This section searches 15 crystals that contain germanium for an effective hole mass of 0.48 mₑ, within 0.07 mₑ. Each candidate is calculated in turn with PBEsol in GPAW. The table shows the band gap for each candidate. These values were obtained in earlier calculations.

| candidate | structure | band gap (eV) |
|---|---|---|
| In2GeSnO6 | R3 | 1.34 |
| Zr2GeSnO8 | I-42m | 2.53 |
| Zn4Si2GeSnN8 | P1 | 1.87 |
| Si7GeC8 | P3m1 | 1.87 |
| Ge3Sn3N8 | C2 | 0.58 |
| Si6Ge7Sn | R3 | 0.52 |
| Ge2Se3S | P1 | 1.53 |
| Mg4GeSnO8 | P2/m | 3.11 |
| Si9Ge2PbC12 | P3m1 | 1.54 |
| ZrHfGe2O6 | R3m | 3.50 |
| Sr2Ca2SiGe | Pmn2_1 | 0.38 |
| CsGeI2F | Pm | 0.89 |
| MgGeAsP | I2_12_12_1 | 1.16 |
| Ge3C5 | Cm | 0.87 |
| Sr2Ca2GeSn | Pmn2_1 | 0.32 |

Within crystals that contain germanium, the effective hole mass is mostly larger where the band gap is larger. This rule from earlier results directs the search. The search starts with Zr2GeSnO8. The result is 2.02 mₑ. The value is above the target. The next candidate should have a smaller band gap. Ge3Sn3N8 has 0.58 eV, and it gives 1.47 mₑ. Too high a value calls for a smaller band gap. The next candidate is Sr2Ca2GeSn, at 0.32 eV. The result is 0.36 mₑ. A linear estimate gives about 0.35 eV for the band gap. Among the remaining crystals, Sr2Ca2SiGe at 0.38 eV is nearest. It gives 0.46 mₑ. The tolerance is met. The search ends after four runs.